The search covers 9 crystals that contain arsenic and stops at one whose bulk modulus is 61 GPa, within 1 GPa. Calculations use GFN1-xTB in tblite 0.8.0, one candidate per run.

Earlier calculations provide the volume per atom for the candidates as follows.

| candidate | structure | volume per atom (Å³) |
|---|---|---|
| Al6AsP5 | P3m1 | 21.45 |
| Al2AsP | C2 | 21.46 |
| Ga5In2As7 | R3m | 24.43 |
| Al7AsP6 | Cm | 21.46 |
| In2AsP | R3m | 27.24 |
| Al4Ga4As5PN2 | Cm | 19.47 |
| Ga6SbAs5 | Cm | 24.86 |
| Al3Ga4As7 | C2 | 22.97 |
| Al12SbAsP10 | Amm2 | 21.67 |

In crystals that contain arsenic, the bulk modulus is mostly lower when the volume per atom is larger, as earlier results show. The search uses this trend to pick candidates. For Al4Ga4As5PN2, the first candidate, the result is 64 GPa. To lower the result, the search moves to a larger volume per atom, choosing Al6AsP5 (21.45 Å³). Its result is 69 GPa. Contrary to the rule of thumb, Al6AsP5 lies further from the target, which shows that volume per atom alone does not decide. The search goes on. Since the value is above the target, a crystal with a larger volume per atom is chosen next. This is Ga5In2As7, at 24.43 Å³, and it gives 58 GPa. A straight line through the last two results puts the target at a volume per atom of about 23.62 Å³. Of the remaining candidates, Al3Ga4As7 comes nearest, at 22.97 Å³, and gives 61 GPa. This crystal is the one that was looked for, and the search ends after four runs.